The goal is the biaxial strain in the (0001) plane at which Mg2ZnO3 (P-3m1) has a minimum direct gap of 5.072 eV, to within 0.020 eV. Each run uses G0W0@PBEsol in VASP 6.6.1. All crystal structures had been relaxed with PBEsol before these calculations. Runs are possible only at 0, +1, +2 and +3 %.

At 0 %, the result is 5.313 eV.

The result is too high, and the first run sat at the edge of the range. So only one direction is left. Running +2 % gives 5.078 eV. Close enough to the target of 5.072 eV. The search ends after two runs.